## Finding the strain along [0001] under uniaxial stress that gives Zn3AlInO6 (R3m) a target mean nearest-neighbour distance

For Zn3AlInO6 (R3m) we ask which strain along [0001] under uniaxial stress gives a mean nearest-neighbour distance of 1.963 Å within 0.001 Å. The answer comes from a series of PBEsol calculations carried out in the unnamed plane-wave code. Only -1, 0, +1 and +2 % can be chosen as settings for a run.

Our first calculation is at 0 %. It gives 1.950 Å. So far the result is too low. We know that stretching a crystal usually moves its atoms apart, and this tells us which side to move to. The next setting is +1 %, and it gives 1.956 Å. A straight line through the last two runs reaches the target at about +2.2 %. The nearest setting available is +2 %, and it gives 1.963 Å. This is close enough to 1.963 Å, so the search is complete after three runs.